### Finding the pressure that gives Al6CuIr (P-6m2) a target volume per atom

At which pressure does the volume per atom of Al6CuIr (P-6m2) reach 14.929 Å³, within 0.040 Å³? We answer this with PBE calculations in GPAW 26.7.0. Keep in mind that runs are possible only at 0, 1.5, 3 and 6 GPa.

The starting run at 0 GPa comes out at 15.667 Å³.

At this point the value is too high. Recall that pressure lowers the volume per atom. Following this, we move to 3 GPa, which gives 15.289 Å³.

Fitting a straight line through the last two results gives about 5.9 GPa. The next run is at 6 GPa, as close as we can get, and it gives 14.955 Å³.

That is within the tolerance, and the search ends here.